## Finding a target mean nearest-neighbour distance among crystals that contain magnesium

Which of these 10 crystals that contain magnesium has a mean nearest-neighbour distance of 2.50 Å, to within 0.03 Å? We find out by calculating candidates one after another with PET-MAD-S 1.6 in UPET.

The mean atomic mass of each candidate is already known and is listed below.

| candidate | mean atomic mass (u) |
|---|---|
| Mg5Zn3O8 (I4/mmm) | 27.9 |
| Mg5HgTe4Se2 (P3m1) | 82.5 |
| Mg2Pb2TeSe3 (P3m1) | 103.4 |
| Na4MgTe2Br2 (I4/mmm) | 59.0 |
| Mg2SnO4 (spinel) | 33.0 |
| Mg2SeS (P-4m2) | 39.9 |
| Mg2Zn3O5 (I-4m2) | 32.5 |
| Mg2AlAgS4 (Aem2) | 39.0 |
| Mg4SnN4 (P-43m) | 30.2 |
| LiMgAuSn (F-43m) | 86.7 |

Among crystals that contain magnesium, those with a higher mean atomic mass mostly have a larger mean nearest-neighbour distance as well, judging by earlier results. That shapes which candidate we try.

1. We start with Na4MgTe2Br2. Its mean nearest-neighbour distance is 2.83 Å.
2. The result is above target, so a lower mean atomic mass is called for. Mg2SnO4 has 33.0 u and comes out at 2.00 Å.
3. From the last two runs, a linear estimate suggests a mean atomic mass near 48.7 u. Mg2SeS is closest among the rest at 39.9 u, and it comes out at 2.49 Å.

This is the crystal we were looking for, so the search stops after three runs.